Among 9 crystals that contain molybdenum, one is sought whose shear modulus lies within 8.00 GPa of 39.70 GPa. Candidates are calculated one after the other, using PBEsol in the unnamed plane-wave code. Below is the formation energy for every candidate. These values were calculated earlier.

\begin{tabular}{lr}
\hline
candidate & formation energy (eV/atom) \\
\hline
LaVMo2 (P2/m) & 0.459 \\
Co2RuMo (P4/mmm) & -0.023 \\
CrMoCN (P-6m2) & -0.364 \\
TaMo2 (CdI2 type) & -0.113 \\
CoCuAgMo (F-43m) & 0.407 \\
Rh2WMo (P4/mmm) & -0.199 \\
TaMo2 (P4/mmm) & -0.155 \\
VW2MoC4 (Pmm2) & -0.215 \\
HfMo2 (cubic Laves) & -0.159 \\
\hline
\end{tabular}

Within crystals that contain molybdenum, the shear modulus is mostly lower where the formation energy is higher. Earlier results show this trend. It guides which candidate comes next.

1. Co2RuMo is calculated first. It gives 168.62 GPa.
2. Above the target. The search turns to CoCuAgMo, whose formation energy is 0.407 eV/atom, a higher value. Its result is 36.54 GPa.

This crystal is the one sought. The search ends.